Among 10 crystals of space group Imm2, one with a Young's modulus of 129.8 GPa, within 6.0 GPa, was sought. Each candidate was calculated in turn with PET-OMat-S in UPET. Earlier calculations had already given the volume per atom of every candidate. These values are listed below.

| candidate | volume per atom (Å³) |
|---|---|
| TaNbV2O8 | 11.591 |
| Mg7SeS6 | 23.612 |
| Ga4InSb2As3 | 27.410 |
| Si2GeSnC2 | 15.407 |
| MgCd2Te2S | 31.695 |
| Cd5Se4S | 29.106 |
| Al7As2P3N2 | 17.930 |
| Si5C | 16.493 |
| CoNi3RuSi10 | 13.549 |
| NiPtRuSi6 | 14.904 |

For crystals of space group Imm2, a larger volume per atom had mostly gone with a lower Young's modulus in earlier results, and this was used to decide which candidate to try.

For TaNbV2O8, the first candidate, the Young's modulus came out as 217.1 GPa. Too high, so the search moved to a larger volume per atom, choosing Al7As2P3N2 at 17.930 Å³. It gave 130.8 GPa. This one fell within the tolerance and was taken as the result of the search for 129.8 GPa.